The search covers 16 crystals of space group P3m1 and looks for a minimum optical phonon frequency of 69.2 cm⁻¹ within 5.0 cm⁻¹. Each candidate is calculated in turn with LDA in CP2K.

The following mean nearest-neighbour distances come from earlier calculations on the candidates.

```json
[
  {"candidate": "ScAlN2", "mean nearest-neighbour distance (Å)": 1.92},
  {"candidate": "Ga3SbAsP", "mean nearest-neighbour distance (Å)": 2.42},
  {"candidate": "AlIn2Sb2As", "mean nearest-neighbour distance (Å)": 2.62},
  {"candidate": "Al2PN", "mean nearest-neighbour distance (Å)": 2.01},
  {"candidate": "YAl2GaN4", "mean nearest-neighbour distance (Å)": 1.93},
  {"candidate": "Si5Pb", "mean nearest-neighbour distance (Å)": 2.37},
  {"candidate": "MoSiC2", "mean nearest-neighbour distance (Å)": 1.91},
  {"candidate": "YGaN2", "mean nearest-neighbour distance (Å)": 2.01},
  {"candidate": "In6As5P", "mean nearest-neighbour distance (Å)": 2.60},
  {"candidate": "Al3SbAsP", "mean nearest-neighbour distance (Å)": 2.43},
  {"candidate": "GaSbN2", "mean nearest-neighbour distance (Å)": 2.02},
  {"candidate": "Al2InAsP2", "mean nearest-neighbour distance (Å)": 2.41},
  {"candidate": "B3SbAsP", "mean nearest-neighbour distance (Å)": 2.02},
  {"candidate": "Mo4Te7Se", "mean nearest-neighbour distance (Å)": 2.68},
  {"candidate": "Zn2TeS", "mean nearest-neighbour distance (Å)": 2.38},
  {"candidate": "Al3As2P", "mean nearest-neighbour distance (Å)": 2.39}
]
```

In earlier results on crystals of space group P3m1, mean nearest-neighbour distances and minimum optical phonon frequencies mostly move in opposite directions, a larger mean nearest-neighbour distance going with a lower minimum optical phonon frequency. The search relies on this.

In6As5P comes first and gives 27.9 cm⁻¹. To raise the result, Al3As2P is tried, with a smaller mean nearest-neighbour distance of 2.39 Å. It gives 68.3 cm⁻¹. With this crystal the target 69.2 cm⁻¹ is met, and the search ends after two runs.